The task: among 9 crystals of three elements, find a crystal with a volume per atom of 19.129 Å³, within 0.700 Å³. VASP 6.6.1 with r2SCAN+D3(BJ) calculates one candidate after another. The table below lists the mean atomic mass of each candidate, which is already known:

| candidate | structure | mean atomic mass (u) |
|---|---|---|
| ScHO2 | P6_3/mmc | 19.5 |
| GaIn7Se8 | Cm | 94.1 |
| VPtTe4 | P2/m | 126.1 |
| SnTeSe | P2_1/m | 108.4 |
| GaB2N3 | P-6m2 | 22.2 |
| BiSBr | Pnma | 107.0 |
| LiAuSb | P-43m | 108.6 |
| ZnPS3 | C2/m | 38.5 |
| In4Se3S | P-6m2 | 91.0 |

Among crystals of three elements, a higher mean atomic mass mostly goes with a larger volume per atom, as earlier results show. The search uses this to choose its candidates.

The search starts with LiAuSb, whose volume per atom comes out as 21.612 Å³.

This is too high, so the next candidate has a lower mean atomic mass: In4Se3S, with 91.0 u. It gives 28.851 Å³.

With In4Se3S, the result departs from the target despite the rule of thumb, so the mean atomic mass alone does not settle it. Since the value is too high, we choose ZnPS3, with a lower mean atomic mass of 38.5 u. The calculation gives 19.569 Å³.

So the search ends here, with the crystal it looks for.